Among 12 films with (11-20) faces, a crystal with an ionisation energy of 8.207 eV, within 0.100 eV, was sought by calculating the ionisation energy of one candidate after another with HSE06@PBE in GPAW. The atomic positions and cell shapes had been optimized beforehand with LDA.

The candidates and their band gap, as known from earlier calculations, are set out below.

```
candidate        crystal structure    film  band gap (eV)
YAgSe2(11-20)                 P3m1   6.2 Å          2.195
NaSnP(11-20)                P6_3mc   5.8 Å          1.455
MgCdTe2(11-20)                P3m1   6.8 Å          2.990
YAlO3(11-20)                  P3m1   9.9 Å          4.388
Zn4SeS3(11-20)                P3m1   7.6 Å          3.740
MgSnO3(11-20)                  R-3  10.5 Å          3.080
BN(11-20)                 wurtzite   5.1 Å          5.442
MgCdS2(11-20)                 P3m1   8.1 Å          3.599
CaZrO3(11-20)                 P3m1   3.5 Å          5.195
CaHfO2F2(11-20)                R3m   5.5 Å          6.132
MgGeO3(11-20)                  R-3   4.9 Å          4.476
BaCa2Sb2(11-20)              P-3m1  10.2 Å          1.864
```

The choice was guided by earlier results for films with (11-20) faces, in which a larger band gap usually accompanied a higher ionisation energy.

The first candidate is BaCa2Sb2(11-20), whose ionisation energy comes out as 4.072 eV. The value being too low, the search turns to BN(11-20), which has a larger band gap (5.442 eV). Its calculated value is 7.405 eV. This is too low, so a crystal with a larger band gap is taken next: CaHfO2F2(11-20), with a band gap of 6.132 eV. It gives 8.225 eV. Its result meets the target of 8.207 eV within the tolerance, which identifies it as the crystal sought.